Zr2TiN3 (P-3m1): finding the biaxial strain in the (0001) plane for a given density

Search for the biaxial strain in the (0001) plane that brings the density of Zr2TiN3 (P-3m1) to 6.98 g/cm³, within 0.01 g/cm³. The values are calculated with PBEsol in VASP. The calculations can be done at -1.5, -1, -0.5 and 0 % and at no other setting.

First run: 0 %, giving 6.86 g/cm³. Because stretching a crystal usually lowers its density and the current value is too low, the next setting to try is -1 %. This yields 6.94 g/cm³. Draw a straight line through the last two results. It meets the target at roughly -1.50 %. Next run: -1.5 %, giving 6.98 g/cm³. The tolerance is met. The search stops here.